### MgCdHF3 (Cmcm): finding the biaxial strain in the (001) plane that gives the wanted minimum direct gap

At which biaxial strain in the (001) plane does the minimum direct gap of MgCdHF3 (Cmcm) come to 7.43 eV, within 0.01 eV? We run GLLB-SC calculations in GPAW 26.7.0 to find out. We relax the crystal structures with PBEsol before these calculations. We restrict the search to 0, +0.5, +1 and +1.5 %, since the setup allows runs at these settings only.

The first run, at +1 %, gives 7.37 eV.

Since the value is too low and one point gives no direction, we make a second run at +1.5 %. It yields 7.33 eV.

The direction is wrong, so the next run is at +0.5 %, on the opposite side. It yields 7.39 eV.

Drawing a straight line through the last two results, we expect the target at about -0.17 %. The closest setting we can use is 0 %, which gives 7.43 eV.

The result matches 7.43 eV within the tolerance, and the search stops after four runs.